The task is to find, among 11 crystals of three elements, one with a bulk modulus of 311.21 GPa, to within 7.00 GPa. Each candidate needs its own PET-OMAD-S+D3(BJ) calculation in UPET.

The following table shows, for each candidate, the mean nearest-neighbour distance that earlier calculations report.

| candidate | mean nearest-neighbour distance (Å) |
|---|---|
| Si3GeO8 (R-3) | 1.80 |
| AlGa4Sb5 (R3m) | 2.62 |
| Al4GaP5 (Cm) | 2.34 |
| Cu4Br3Cl (P-43m) | 2.31 |
| Mg5TeS4 (R3m) | 2.45 |
| In2AsP (P3m1) | 2.55 |
| Si2GeS6 (C2) | 2.14 |
| BaAg2S2 (P-3m1) | 2.67 |
| Mg2CdCl6 (C2/m) | 2.49 |
| B2AsN (P-4m2) | 1.76 |
| Si5GeC6 (P3m1) | 1.88 |

Among crystals of three elements, those with a larger mean nearest-neighbour distance mostly have a lower bulk modulus in earlier results, and this guides our choice.

You start with BaAg2S2, which gives 67.38 GPa. Since the value falls short of the target, Si3GeO8 comes next, with a smaller mean nearest-neighbour distance of 1.80 Å. It gives 310.39 GPa. The value is close enough to 311.21 GPa, so this crystal is the answer.